BaTi2PbO6 (Amm2): finding the biaxial strain in the (001) plane that gives a chosen strain normal to the plane

For BaTi2PbO6 (Amm2), the strain normal to the plane depends on the biaxial strain in the (001) plane. Runs with PBEsol in VASP are used to find where it equals -0.46 %, within 0.09 %. Runs are possible at -1.5, -0.75, +0.75 and +1.5 % and at no other setting.

Starting at -1.5 %, we obtain 1.03 %. The current value is too high. Since a crystal that is stretched in a plane usually gets thinner across it, the setting should move accordingly. The next run uses -0.75 %. Its value is 0.50 %. A straight line through the last two runs reaches the target at about +0.61 %. The nearest available setting is +0.75 %, and it gives -0.45 %. The result falls within the tolerance around the target. The search is complete after three runs.